# Finding the share of B replaced by In that gives BN (zinc blende) a chosen Debye temperature

Calculations with PET-OMAD-S in UPET are used to find the share of B replaced by In at which the Debye temperature of BN (zinc blende) comes to 485 K, within 60 K. Runs are possible at 0, 25, 50, 75 and 100 %, and not at any setting in between.

A first run is made at 100 %. It gives 366 K.
The first run used a setting at one end of the available range, and its result was too low. Only settings on one side of it remain, so the next run uses 75 %, which gives 506 K.
Since this falls within the tolerance, the search is complete after two runs.
An interpolation between the runs places the exact value of 485 K at about 78.8 %.